Finding the biaxial strain in the (100) plane that gives W2MoSi6 (C222) a target strain normal to the plane

At which biaxial strain in the (100) plane does the strain normal to the plane of W2MoSi6 (C222) come to -0.75 %, within 0.08 %? We answer this with calculations using r2SCAN in VASP. We restrict the calculations to the settings -1.6, -0.8, +0.8 and +1.6 %, since the setup admits no others.

Starting at +0.8 %, we find -0.38 %. So far the value is too high. We know that a crystal that is stretched in a plane usually gets thinner across it. The next run therefore uses +1.6 % and returns -0.74 %. The value falls within the tolerance. We stop the search.